This record covers a search among 15 crystals of space group R3m that contain nitrogen for a density of 7.8 g/cm³ within 0.3 g/cm³. The density of each candidate was calculated individually, using PBE in Quantum ESPRESSO.

For all candidates, the mean atomic mass was available beforehand, as listed below.

| candidate | mean atomic mass (u) |
|---|---|
| Al5As2PN2 | 34 |
| Ti4AlCN4 | 29 |
| In2PN | 69 |
| Hf2NbN2 | 96 |
| Y2Sc2InN5 | 45 |
| Al2GaIn2N5 | 42 |
| ZrMoCN | 53 |
| GeSnN2 | 55 |
| Al4GaN5 | 25 |
| YScGa2N4 | 41 |
| Zr2Hf3CN4 | 79 |
| AlB4PN4 | 16 |
| GaAlN2 | 31 |
| LiMoN2 | 33 |
| ScAlGa2N4 | 33 |

Among crystals of space group R3m that contain nitrogen, earlier data showed mean atomic mass and density mostly rising together: a higher mean atomic mass usually meant a higher density. Candidates were picked accordingly. A first calculation for Ti4AlCN4 returned 5.0 g/cm³. The value was below the target. ZrMoCN followed, with a higher mean atomic mass of 53 u, and yielded 7.8 g/cm³. This crystal satisfied the criterion, and the search was closed.